# Identifying a crystal with a required elastic constant C11 among crystals of space group P-4m2

The aim of this search is to identify, among 8 crystals of space group P-4m2, one whose elastic constant C11 equals 137.30 GPa to within 10.00 GPa. Each candidate was calculated individually with the unnamed plane-wave code at the PBE level.

The mean nearest-neighbour distance of each candidate, as known from earlier calculations, is listed in the table below.

| candidate | mean nearest-neighbour distance (Å) |
|---|---|
| MnHgS2 | 2.468 |
| Al2AsP | 2.425 |
| InBSb2 | 2.498 |
| Sc2Ni3Ru3C2 | 2.137 |
| In2AsP | 2.615 |
| Mg2PbP2 | 2.716 |
| Al2Ga3InN6 | 1.960 |
| Ga2AsP | 2.428 |

Previous results for crystals of space group P-4m2 show a general tendency for the elastic constant C11 to be lower when the mean nearest-neighbour distance is larger, and candidates were chosen with this in mind.

The first calculation, for Sc2Ni3Ru3C2, yields an elastic constant C11 of 356.53 GPa. Since the result is too high, a candidate with a larger mean nearest-neighbour distance was selected, namely In2AsP (2.615 Å), which gives 95.86 GPa. The last two results, connected by a straight line, point to a mean nearest-neighbour distance of around 2.539 Å. Of those remaining, InBSb2 lies nearest at 2.498 Å and yields 82.51 GPa. For InBSb2, the value departs from the target instead of approaching it. The mean nearest-neighbour distance alone therefore does not account for the trend. Being below the target, this result points to a smaller mean nearest-neighbour distance. Al2AsP, with 2.425 Å, was therefore calculated next and gives 141.07 GPa. This crystal is therefore the one sought, and the search ends here.